To find the crystal among 10 crystals that contain tellurium whose density is 6.75 g/cm³, within 0.20 g/cm³, the candidates were calculated one by one with GPAW at the PBEsol level.

Since the mean atomic mass is already available for every candidate, it is given in the following table.

```
candidate	structure	mean atomic mass (u)
ZnCd2Hg3Te6	P1	138.13
Mg2Zn4Te3Se3	P3m1	77.49
Y2TeO6	R-3	44.60
Ga2Tl2Te3Se	Fmm2	126.25
Cd4TeSeS2	Pm	90.04
Pd2PtTe6	R-3	130.39
GaIn3Te4	Cmmm	115.57
NaBiTe2	R3m	121.79
HgTe	rock salt	164.09
MnZnTe2	Cm	93.88
```

The choice of candidates was guided by earlier results for crystals that contain tellurium, which show that those with a higher mean atomic mass mostly have a higher density as well. The first calculation was done for Y2TeO6, and the result is 4.36 g/cm³. This is too low, so the next candidate should have a higher mean atomic mass: Cd4TeSeS2, with a mean atomic mass of 90.04 u, which gives 5.42 g/cm³. Drawing a straight line through the last two results, the target would be reached at a mean atomic mass of about 147.05 u, so the nearest remaining candidate, ZnCd2Hg3Te6 (138.13 u), was calculated next and gives 6.94 g/cm³. That is within the tolerance, which identifies this crystal as the one being searched for.